The aim is to find the thickness of a film with (110) faces at which the mean nearest-neighbour distance of RbKCl2 (P4/mmm) reaches 3.228 Å within 0.001 Å. Each run uses PBE in the unnamed code. Only the settings 9.8, 13.1, 16.4 and 19.7 Å are available for calculation.

A first calculation at 13.1 Å gives 3.219 Å.

The result is below the target. A second run at 16.4 Å is needed to find the direction. It gives 3.228 Å. This is within the tolerance. The search is complete.